Finding the strain along [11-20] under uniaxial stress that gives BN (P6_3/mmc) a chosen band gap

The task: find the strain along [11-20] under uniaxial stress at which BN (P6_3/mmc) has a band gap of 3.50 eV, to within 0.01 eV. We compute with rev-vdW-DF2 in Quantum ESPRESSO. Only -2, -1, 0, +1 and +2 % are available as settings for the runs.

We begin with 0 %. The result is 3.53 eV.
The value is too high. A single run cannot show the direction, so a second run at +1 % follows and gives 3.50 eV.
We accept this result, since it falls within the tolerance around the target 3.50 eV. The search ends after two runs.